Adjusting pressure to reach a target volume per atom in Nb2Si3C5 (R3m)

For Nb2Si3C5 (R3m), the pressure is varied until the volume per atom comes to 11.64 Å³ within 0.02 Å³, with each run calculated by PET-MAD-S 1.6 in UPET. We can run the calculations at 0, 2, 4 and 6 GPa, and at no other settings.

The first run, at 0 GPa, gives 11.86 Å³.

Our value at this stage is too high, and pressure lowers the volume per atom. The next setting is therefore 2 GPa, with a result of 11.74 Å³.

Following a linear estimate from the last two results, the target lies near 3.7 GPa, so the next run is at 4 GPa. It gives 11.63 Å³.

Being within the tolerance, this result concludes the search.